Task: among 11 films with (11-20) faces, find one with an electron affinity of 3.038 eV, within 0.070 eV. Each candidate is calculated separately with r2SCAN+rVV10 in VASP 6.6.1. Structures were not relaxed with the method used here but earlier, with PBEsol.

For each candidate, the band gap was obtained in earlier calculations. The values are collected here.

<table>
<tr><th>candidate</th><th>crystal structure</th><th>film</th><th>band gap (eV)</th></tr>
<tr><td>GaInSbP(11-20)</td><td>P3m1</td><td>8.4 Å</td><td>1.14</td></tr>
<tr><td>Sn2PbS3(11-20)</td><td>P-3m1</td><td>8.2 Å</td><td>1.07</td></tr>
<tr><td>Ge3Sn(11-20)</td><td>R3m</td><td>6.3 Å, H-capped</td><td>1.29</td></tr>
<tr><td>Si2GeSn(11-20)</td><td>R3m</td><td>8.2 Å, H-capped</td><td>1.40</td></tr>
<tr><td>NiTeSe(11-20)</td><td>P3m1</td><td>3.7 Å</td><td>0.15</td></tr>
<tr><td>CdHgS2(11-20)</td><td>P3m1</td><td>8.3 Å</td><td>1.69</td></tr>
<tr><td>Zn2SeS(11-20)</td><td>R3m</td><td>3.9 Å</td><td>3.10</td></tr>
<tr><td>MgZnO2(11-20)</td><td>–</td><td>8 Å, Mg at the surface</td><td>1.36</td></tr>
<tr><td>Ca2SbCl(11-20)</td><td>P3m1</td><td>11.4 Å</td><td>1.51</td></tr>
<tr><td>GaBiO3(11-20)</td><td>R3c</td><td>5.5 Å</td><td>2.79</td></tr>
<tr><td>AlIn2Sb2As(11-20)</td><td>P3m1</td><td>6.6 Å</td><td>0.42</td></tr>
</table>

For films with (11-20) faces, the band gap and the electron affinity mostly move in opposite directions in earlier results, with a larger band gap going with a smaller electron affinity. The choice below follows this.

As a first candidate, Si2GeSn(11-20) gives 3.325 eV. Since the result is too high, we pick a crystal with a larger band gap, namely CdHgS2(11-20) (1.69 eV), and get 4.455 eV. Moving to CdHgS2(11-20) took the value away from the target. Since band gap does not tell the whole story, the search continues. Since the result is too high, we pick a crystal with a larger band gap, namely Zn2SeS(11-20) (3.10 eV), and get 3.069 eV. This crystal matches the target of 3.038 eV within the tolerance, so it is the one we were looking for.